Finding a crystal with a given effective electron mass among crystals that contain gallium

We had 17 crystals that contain gallium and wanted one with an effective electron mass of 0.615 mₑ, give or take 0.020 mₑ. Each candidate took its own PBE calculation in SIESTA, one after the other. From earlier calculations we already had the minimum direct gap of each candidate, listed below.

| candidate | structure | minimum direct gap (eV) |
|---|---|---|
| Sc2AlGaO6 | P-6m2 | 3.1 |
| AlGa2In3N6 | Cm | 0.6 |
| YGaO3 | C2/m | 2.8 |
| ScGaCu2O4 | P-3m1 | 1.3 |
| AlGaInAs3 | Imm2 | 0.4 |
| ScGaSi2O7 | C2 | 3.9 |
| Ga4AsP3 | Amm2 | 1.1 |
| Ga3AlAs4 | Pmm2 | 0.6 |
| Y2AlGaO6 | P-6m2 | 3.0 |
| Ga5AsP4 | I-4m2 | 1.2 |
| ScGaN2 | Pna2_1 | 3.4 |
| Al2Ga2GeO8 | C2/m | 2.7 |
| Ga5InP6 | Cm | 1.1 |
| LuAl2GaS6 | R3 | 1.8 |
| Al2GaIn2P5 | C2 | 1.7 |
| ScAlGaN3 | P3m1 | 2.1 |
| Al3Ga2BP6 | P3m1 | 0.6 |

The choice was guided by earlier results for crystals that contain gallium, where those with a larger minimum direct gap mostly also had a larger effective electron mass. Our first calculation was for YGaO3 and gave an effective electron mass of 0.391 mₑ. It was too low, so we went for a crystal with a larger minimum direct gap. That was ScGaSi2O7, at 3.9 eV, and it came out at 0.620 mₑ. That matched 0.615 mₑ, which made this the crystal we had been after.